The aim is to find, among 9 crystals that contain germanium, one whose band gap equals 2.632 eV within 0.100 eV. Candidates are calculated one at a time with AM05, using VASP 6.6.1. Structural relaxation had been carried out with PBE before the present calculations. Below, each candidate is listed with its known mean atomic mass.

```
candidate,structure,mean atomic mass (u)
TiCo6Si3Ge3,P3m1,54.12
MgZnGe2O6,R3,33.09
NiPdGe2,Pmn2_1,77.59
NiGe,Pnma,65.66
VGe2SbO6,Amm2,41.40
Li2GeS3,Cc,30.45
Si3GeSnC3,Pm,38.95
Si3Ge8Sn2Pb,Cm,79.28
Al2SiGeO7,Cm,24.24
```

For crystals that contain germanium, earlier results indicate that the band gap is mostly smaller where the mean atomic mass is higher. This trend guides the search.

The calculation begins with NiPdGe2 and yields 0.000 eV. Being below the target, the result calls for a lower mean atomic mass. The next candidate, Si3GeSnC3 at 38.95 u, gives 0.000 eV. To raise the result, we select Al2SiGeO7, with a lower mean atomic mass of 24.24 u. Its value is 3.499 eV. From the last two results, a linear estimate suggests a mean atomic mass of about 27.88 u. Among the remaining crystals, Li2GeS3 (30.45 u) is closest, and its value is 2.394 eV. No untried candidate has a mean atomic mass in the interval from 24.24 u to 30.45 u, which is where the results and the search rule locate the wanted crystal. The search therefore stops here. The nearest result was that of Li2GeS3, 2.394 eV.